## Dependence of the mean nearest-neighbour distance of TiW (Cmmm) on the thickness of a film with (100) faces

At what thickness of a film with (100) faces does the mean nearest-neighbour distance of TiW (Cmmm) come to 2.6344 Å, within 0.0020 Å? To find out, calculations were run with r2SCAN in VASP. Calculations are available only at the settings 6.3, 7.9, 9.4 and 11 Å.

At 9.4 Å, the first calculation yields 2.6684 Å. This is too high. A single run does not show which way the setting should move, so a second run is made at 6.3 Å. It gives 2.6355 Å. Since this value is within the tolerance of the target value, no further runs are needed.